The task is to find which of 11 crystals of three elements has an effective hole mass of 1.96 mₑ, give or take 0.02 mₑ. Each candidate is calculated in turn with PBEsol+D3(BJ), using VASP 6.6.1. These calculations start from structures that had already been relaxed, using r2SCAN rather than the method applied here.

The starting point is the minimum direct gap of each candidate, which earlier calculations have already supplied:

| candidate | structure | minimum direct gap (eV) |
|---|---|---|
| AlInAs2 | I-42d | 0.708 |
| GaAlAs2 | Cm | 0.841 |
| Al3InO6 | R-3 | 3.906 |
| Ga7As6P | R3 | 0.592 |
| SrIn2Se4 | Cccm | 1.716 |
| InAlSb2 | I-42d | 0.476 |
| Ga5AsP4 | Imm2 | 1.409 |
| GaIn3S6 | R3 | 0.500 |
| SrCa2As2 | P-3m1 | 1.660 |
| GaAlP2 | Cm | 1.586 |
| AlInP2 | I-42d | 1.577 |

For crystals of three elements, earlier results suggest a useful rule: where the minimum direct gap is larger, the effective hole mass is mostly larger too. This helps decide which candidate to try.

1. First in line is SrIn2Se4, with a result of 0.67 mₑ.
2. The result is below the target. Turning to a crystal with a larger minimum direct gap, we pick Al3InO6 (3.906 eV) and get 1.97 mₑ.

With this, the target of 1.96 mₑ is met within the tolerance, and the search among the crystals is over.